Finding the share of Se replaced by S at which HgSe (wurtzite) reaches a target bulk modulus

The task is to tune the share of Se replaced by S for HgSe (wurtzite) until its bulk modulus is 51.7 GPa, give or take 0.8 GPa. Each run is a Stillinger-Weber calculation in LAMMPS. Runs are possible only at 0, 25, 50, 75 and 100 %.

We start at 75 %. The result is 63.8 GPa. This is too high. One run does not show which way to go. So a second run is made at 25 %. It gives 55.4 GPa. The last two runs define a straight line. It meets the target at roughly 3 %. At 0 %, the nearest setting, we get 51.6 GPa. The tolerance is met, and no further run is needed.